I look among 11 crystals with the zinc-blende structure for one with a band gap of 0.773 eV, within 0.100 eV. Each candidate is calculated separately with PBE+D3 in GPAW 26.7.0. I took crystal structures that had already been relaxed with PBEsol. Below is the mean atomic mass of all candidates, known before the search.

| candidate | mean atomic mass (u) |
|---|---|
| HgTe | 164.1 |
| MgSe | 51.6 |
| BeTe | 68.3 |
| CdSe | 95.7 |
| CdTe | 120.0 |
| HgSe | 139.8 |
| InAs | 94.9 |
| CdO | 64.2 |
| SnC | 65.4 |
| AlAs | 51.0 |
| HgS | 116.3 |

For crystals with the zinc-blende structure, a higher mean atomic mass has mostly gone with a smaller band gap in earlier results, and this guides my choice.

For BeTe, the first candidate, I get a band gap of 3.009 eV. Since the value is too high, I move to HgSe, whose mean atomic mass is higher at 139.8 u. The result is 0.000 eV. A straight line through the last two results puts the target at a mean atomic mass of about 121.4 u. Of the candidates left, CdTe comes nearest (120.0 u), and it gives 0.759 eV. This is the crystal I was looking for, so the search ends after three runs.